# Films that contain gallium screened for band gap

Goal: find, among 10 films that contain gallium, a crystal whose band gap is within 0.05 eV of 1.77 eV. The band gap of each candidate is calculated separately with r2SCAN in the unnamed code.

Earlier calculations give the mean nearest-neighbour distance of each candidate, listed below.

```
candidate            crystal structure                     film  mean nearest-neighbour distance (Å)
SrAlGaSe4(101)                  P4/nbm                    4.8 Å                                2.487
GaBSb2(11-20)                      R3m                    8.0 Å                                2.356
AlGaAsN(11-20)                    P3m1                    7.0 Å                                2.005
GaSb(11-20)                   wurtzite                   12.8 Å                                2.635
GaInO3(001)                       C2/m                   11.8 Å                                1.889
Li5Ga5Te8Se2(11-20)                  –  11 Å, Se at the surface                                2.508
AlGaIn2P4(010)                      Cm                    6.1 Å                                2.392
Ga3InSb2As2(11-20)                P3m1                    8.6 Å                                2.518
AlGa2AsP2(11-20)                  P3m1                    7.9 Å                                2.348
Ti3Ga(0001)                   P6_3/mmc                   11.5 Å                                2.779
```

For films that contain gallium, earlier results indicate that the band gap is mostly smaller where the mean nearest-neighbour distance is larger. The choice of candidates follows this trend. The first candidate is SrAlGaSe4(101), with a band gap of 2.77 eV. To bring the value down, Ti3Ga(0001) is chosen for its larger mean nearest-neighbour distance of 2.779 Å. It yields 0.00 eV. The last two results, on a straight line, place the target near a mean nearest-neighbour distance of 2.592 Å. We take GaSb(11-20), the closest of the rest at 2.635 Å, and obtain 0.93 eV. Joining the last two results by a straight line gives a mean nearest-neighbour distance of roughly 2.505 Å. Among those left, Li5Ga5Te8Se2(11-20) is nearest at 2.508 Å. It yields 1.10 eV. With four runs completed, the results and the guiding rule narrow the mean nearest-neighbour distance of the wanted crystal to the range from 2.487 Å to 2.508 Å. The candidate list contains no untried crystal in this range, so the search ends here. The nearest result was 1.10 eV, for Li5Ga5Te8Se2(11-20).